### Finding the biaxial strain in the (001) plane that gives Li2GePbS4 (I-4) a chosen effective electron mass

The question is this. At what biaxial strain in the (001) plane does the effective electron mass of Li2GePbS4 (I-4) reach 0.83 mₑ, within 0.01 mₑ? We answer it with PBE+D3(BJ) calculations in CP2K. The structures were relaxed beforehand with PBEsol. The available settings are -3, -2, -1 and 0 %. No others can be run.

At 0 %, the starting point, the value is 0.93 mₑ. Starting at an extreme setting gave a value that was too high. Only one direction is now open. The next run uses -1 % and returns 0.89 mₑ. Right direction, too small a step. The next run is at -2 %, further on, and gives 0.86 mₑ. A straight line through the last two runs reaches the target at about -3.0 %. The nearest setting available is -3 %. It gives 0.83 mₑ. This meets the target of 0.83 mₑ. We stop here.